Our task is to find a crystal. It should have a band gap of 2.117 eV, within 0.200 eV. The candidates are 16 crystals of space group C2, and we calculate them one by one with SCAN in VASP. All structures had been relaxed in advance. That relaxation used PBEsol, a different method. Each candidate has a known mean atomic mass. The following table lists them.

| candidate | mean atomic mass (u) |
|---|---|
| SiSnS4 | 46 |
| Na3LiV4O12 | 24 |
| Ti2GeO6 | 29 |
| TiSi2O6 | 22 |
| LiAgP2Se6 | 65 |
| AlIn4As3P2 | 77 |
| ZrHfTi2O8 | 41 |
| BaSrC4S4N4 | 33 |
| V2ZnCdO7 | 36 |
| TiGe2O6 | 32 |
| ZrHf2TiNb2N6 | 64 |
| NaLi3V4O12 | 22 |
| Hf3Si3N8 | 52 |
| HfSi3Pb2N8 | 56 |
| LiAgP2Te6 | 94 |
| Ti2Cr6CN3 | 38 |

Earlier results for crystals of space group C2 show a trend. Those with a higher mean atomic mass mostly have a smaller band gap. We use this to guide our choice.

The search starts at LiAgP2Se6. There the band gap is 0.871 eV.

This result is too low. So we pick a crystal with a lower mean atomic mass. We choose Hf3Si3N8, whose mean atomic mass is 52 u. It gives 2.137 eV.

This crystal fits. The search is over.